The lattice parameter c of ScGaGe2S5 (P3m1) as the pressure is varied

This section finds the pressure that gives ScGaGe2S5 (P3m1) a lattice parameter c of 14.2674 Å, within 0.0400 Å. All runs used rev-vdW-DF2 as implemented in VASP 6.6.1. Only 0, 2, 4, 6 and 8 GPa are available as settings for the runs.

Starting at 0 GPa, we obtain 15.0223 Å.
The current result is too high. Because pressure usually shortens the lattice parameters, the search moved to 2 GPa, which gave 14.7414 Å.
A straight line through the last two runs points to about 5.4 GPa. The run at 6 GPa, the nearest setting, gives 14.4077 Å.
The linear estimate is 7.7 GPa. The nearest setting we can use is 8 GPa. It gives 14.2817 Å.
The target was 14.2674 Å, and this result is within the tolerance. The search ended after four runs.